Finding the biaxial strain in the (010) plane at which MgHfSi2O7 (C2) reaches a target in-plane stress

We determine at what biaxial strain in the (010) plane the in-plane stress of MgHfSi2O7 (C2) comes to 3.1 GPa within a tolerance of 0.6 GPa. The calculations are carried out with PET-MAD-S 1.6 in UPET 0.3.1. Only the settings -2.4, -1.2, +1.2 and +2.4 % are admissible in the runs, which means that the search proceeds over these values alone.

The search opens with a run at -2.4 %, which gives -6.2 GPa. As the current result is too low and more stretching needs more tensile stress, the search continues on the side this indicates, with -1.2 %. That run gives -3.1 GPa. Drawing a straight line through the two most recent results, we estimate that the target is reached near +1.2 %. We therefore run at +1.2 %, the closest available setting, and obtain 2.9 GPa. This lies within the tolerance around the target of 3.1 GPa, so the search ends here after three runs.